# Target mean nearest-neighbour distance of ScAlP2 (P3m1): determination of the pressure

At which pressure does the mean nearest-neighbour distance of ScAlP2 (P3m1) reach 2.390 Å, within 0.002 Å? Calculations with PBE in Quantum ESPRESSO answer this. The accessible settings are limited to 0, 1, 2 and 4 GPa.

A first run at 0 GPa yields 2.430 Å.
So far the value is too high, and pressure usually brings the atoms closer together. This points to 2 GPa, which gives 2.409 Å.
A linear estimate from the last two runs puts the target near 3.8 GPa. The closest setting available is 4 GPa, which gives 2.390 Å.
The result is within the tolerance, so the search stops here, after three runs.